For SiGe (zinc blende), the electron affinity should come to 3.200 eV, within 0.020 eV. Calculations with HSEsol in VASP 6.6.1 determine the thickness of a hydrogen-capped film with (110) faces needed. Each crystal structure had been relaxed with PBE beforehand. Calculations are available only at the following settings: 6, 7.9, 9.9 and 11.9 Å.

Starting at 11.9 Å, the run gives 3.353 eV.
Starting at an extreme setting gave a value above the target. The remaining candidates therefore all lie on one side, and 9.9 Å is tried next. The result is 3.296 eV.
The direction was right, the step too small. A run at 7.9 Å, further on, gives 3.201 eV.
This lies within the tolerance of the target, so the search ends after three runs.